So, for MgSiO3 (C2/c): which biaxial strain in the (010) plane brings its mean nearest-neighbour distance to 1.7095 Å, to within 0.0006 Å? We'll work it out with PBE, using VASP 6.6.1. The runs are limited to -1, -0.5, 0, +0.5 and +1 %, with nothing in between.

The first run, at 0 %, gives 1.7137 Å. We know that stretching a crystal usually moves its atoms apart. With the current value too high, the sensible next step is -0.5 %, and that gives 1.7107 Å. That moved us toward the target but not all the way, so we push on to -1 %. It gives 1.7078 Å. At this point there's nothing left to try: -1 % and -0.5 % are neighbours, 1.7095 Å lies between their results, and both are outside the tolerance. The nearer one is -0.5 %, giving 1.7107 Å. A linear estimate places the target at about -0.71 %.